Find the biaxial strain in the (0001) plane at which GaGe2SbTe5 (P3m1) has a density of 6.33 g/cm³, within 0.01 g/cm³. The runs use rev-vdW-DF2 in VASP 6.6.1. We may compute the crystal at -1.2, 0, +1.2 and +2.4 % and at no other setting.

A first run at +2.4 % yields 6.22 g/cm³. So far the result is too low, and stretching a crystal usually lowers its density. This points to +1.2 %, which gives 6.27 g/cm³. A linear estimate gives about -0.2 %. The nearest setting that can be run is 0 %. It gives 6.33 g/cm³. The result meets the target 6.33 g/cm³ within the tolerance, so no further run is needed.